Calculations with CHGNet 0.3.0 in the chgnet package are used to find the biaxial strain in the (110) plane at which Sr2ZrTi2SnPb2O12 (I4mm) attains a density of 6.67 g/cm³, to within 0.01 g/cm³. Calculations are available only at the settings -3, -2, -1 and 0 %.

The first run, at -3 %, gives 6.92 g/cm³. Physical reasoning fixes the next step. The present value is too high, and stretching a crystal usually lowers its density, so the search continues with -1 %, giving 6.75 g/cm³. Following a straight line through the two latest results leads to about -0.1 %. The nearest setting, 0 %, produces 6.67 g/cm³. This is within the tolerance, and the search ends after three runs.